Question: at which biaxial strain in the (0001) plane does the volume per atom of LiCd5O3F5 (R3m) reach 15.414 Å³, within 0.010 Å³? Answered by calculations with SevenNet-l3i5+D3(BJ) in SevenNet. Runs can be set up at -1, -0.5, 0, +0.5 and +1 %. Intermediate settings are not possible.

Starting at 0 %, the result is 15.317 Å³. The value is too low. Stretching a crystal usually gives it more volume, so the search moves to +0.5 %, which gives 15.384 Å³. Still short of the target. Next run further on, at +1 %: 15.451 Å³. Between +0.5 % and +1 % there is no further setting, and the target 15.414 Å³ lies between their results without either being within tolerance. Nearest result: 15.384 Å³, from +0.5 %. Estimated crossing by straight line: about +0.72 %.